Matching a wanted formation energy among crystals of four elements

This report tracks a search among 13 crystals of four elements for a formation energy of -2.49 eV/atom within 0.10 eV/atom, using PBEsol in VASP, one candidate per run. The mean nearest-neighbour distance of each candidate is known from earlier calculations:

| candidate | structure | mean nearest-neighbour distance (Å) |
|---|---|---|
| Cs2ScInH6 | Fm-3m | 2.302 |
| CoNiPdPt | P4mm | 2.602 |
| AlGaHgS4 | I-4 | 2.308 |
| LaTaGe2O6 | C2/m | 1.999 |
| Zr2TaWSi4 | Pmmm | 2.600 |
| Cd4SnTe4Se | R3m | 2.960 |
| TaNb2VO10 | P4mm | 1.851 |
| BaSrHf2O6 | Pmm2 | 2.224 |
| Cd4P6ICl | C2 | 2.415 |
| Al2In4SbP5 | Pm | 2.468 |
| ZrTaZnPt | P4mm | 2.781 |
| Al2GaInP4 | Pm | 2.379 |
| RbYTeO | Pmm2 | 2.537 |

The choice is guided by earlier results for crystals of four elements: there, a larger mean nearest-neighbour distance mostly means a higher formation energy.

The first candidate is Cs2ScInH6, with a formation energy of -0.15 eV/atom.

Above target. The next candidate, TaNb2VO10, has a smaller mean nearest-neighbour distance of 1.851 Å and gives -2.53 eV/atom.

This is the crystal that was looked for, and the search ends.